One candidate at a time, the density of 10 crystals of two elements is calculated with PBEsol in VASP until one comes to 18.39 g/cm³ within 0.50 g/cm³. The table gives the known mean atomic mass for every candidate.

```
candidate,mean atomic mass (u)
CoSi2 (fluorite),38.4
AlAg (WC type),67.4
MgO2 (Pa-3),18.8
BaHg (CsCl type),169.0
TiAu (WC type),122.4
Ca2F (R-3m),33.1
Ta3Re (Fm-3m),182.3
PbSe (Cmcm),143.1
LaAs (rock salt),106.9
CuPt (P4/nmm),129.3
```

Earlier results suggest that, within crystals of two elements, the density is mostly higher where the mean atomic mass is higher. This informs the next choice.

1. First comes CoSi2. Its density is 5.10 g/cm³.
2. That is too low. The next candidate has a higher mean atomic mass: Ta3Re (182.3 u), which gives 18.20 g/cm³.

The result is close enough to the target, and the search among crystals stops here.